The question is which biaxial strain in the (001) plane gives Ba3TiAl2O8 (Cm) a mean nearest-neighbour distance of 1.9772 Å, allowing 0.0004 Å. It is settled by PBEsol calculations in Quantum ESPRESSO 7.5. Runs exist for -1, -0.5, 0, +0.5 and +1 % only.

At 0 %, the starting point, the result is 1.9735 Å.

The value so far is too low. Since stretching a crystal usually moves its atoms apart, the next setting is +0.5 %, on the side this points to. It gives 1.9754 Å.

Drawing a straight line through the two latest results puts the target near +0.97 %. At +1 %, the nearest setting, the result is 1.9773 Å.

That result meets the target of 1.9772 Å within the tolerance, so no further runs are needed.